To find a minimum direct gap of 2.85 eV, within 0.20 eV, among 12 crystals that contain silicon, we evaluate the candidates one at a time with HSE06 in VASP 6.6.1. All calculations start from structures that r2SCAN had already relaxed. We already know the mean atomic mass of every candidate and list it below.

| candidate | structure | mean atomic mass (u) |
|---|---|---|
| Sc2SiSnO7 | Cm | 31.7 |
| SnSiO4 | P-3m1 | 35.1 |
| HfSiGe2O8 | C2/m | 40.0 |
| TiSiC2 | P3m1 | 25.0 |
| SiTe2 | I-42d | 94.4 |
| Si5Ge3 | Pmm2 | 44.8 |
| Si3SnO8 | C2/m | 27.6 |
| In4SiO8 | C2/m | 47.3 |
| Si3SnO8 | Pmmm | 27.6 |
| SiGe3 | P3m1 | 61.5 |
| CrSi2 | P6_222 | 36.1 |
| Si2Ge | I4_1/amd | 42.9 |

Earlier results indicate that, within crystals that contain silicon, the minimum direct gap is mostly smaller where the mean atomic mass is higher. This trend guides the selection. The first candidate is Si3SnO8 (C2/m), and its minimum direct gap is 5.42 eV. Since the value is too high, the search moves to In4SiO8, whose mean atomic mass is higher at 47.3 u. Its result is 2.97 eV. The search therefore ends with this crystal, after two runs.